## The shear strain between [1-100] and [0001] at which AlGa2N3 (P3m1) reaches a desired band gap

We look for the shear strain between [1-100] and [0001] that brings the band gap of AlGa2N3 (P3m1) to 1.98 eV, within 0.01 eV, using PBE calculations in Quantum ESPRESSO. We can compute the crystal only at 0, +2.25, +4.5 and +6.75 %.

At 0 %, the calculation returns 2.16 eV. No setting lies past the first one, and that first run gives a value that is too high. The search therefore turns to the remaining side and tries +4.5 %, which produces 2.06 eV. Drawing a straight line through the two latest points puts the target near +8.1 %. At +6.75 %, the nearest setting we can use, the value is 1.98 eV. The value falls inside the tolerance around the target, which ends the search after three runs.